Calculations with PBEsol in CP2K 2026.2 were used to determine at which biaxial strain in the (001) plane the mean nearest-neighbour distance of HfSnO4 (Cmmm) came to 2.0880 Å, within 0.0006 Å. Runs were possible at 0, +1, +2 and +3 % and at no intermediate or further settings.

The search began at 0 %, which gave 2.0739 Å. Because stretching a crystal usually moves its atoms apart, and the value obtained so far was too low, the appropriate next setting was +1 %. It gave 2.0808 Å. Drawing a straight line through the last two results placed the target near +2.0 %. The closest setting available was +2 %, and it gave 2.0867 Å. The result had moved towards the target but fell short, and the next run, at +3 %, gave 2.0881 Å. This was within the tolerance, and the search ended there. Between the runs, an interpolation gave about +2.93 % as the setting for exactly 2.0880 Å.